## MgZnO2 (R-3m): density against strain along [0001] under uniaxial stress

Search for the strain along [0001] under uniaxial stress that brings the density of MgZnO2 (R-3m) to 5.243 g/cm³, within 0.005 g/cm³, using PBE+D3 calculations in SIESTA. Only -1.2, 0, +1.2 and +2.4 % can be run, and nothing else is available.

At 0 % the result is 5.201 g/cm³.

As the value is too low and stretching a crystal usually lowers its density, the search moves to −1.2 %. This gives 5.240 g/cm³.

Inside the tolerance, so search finished. Total: two runs.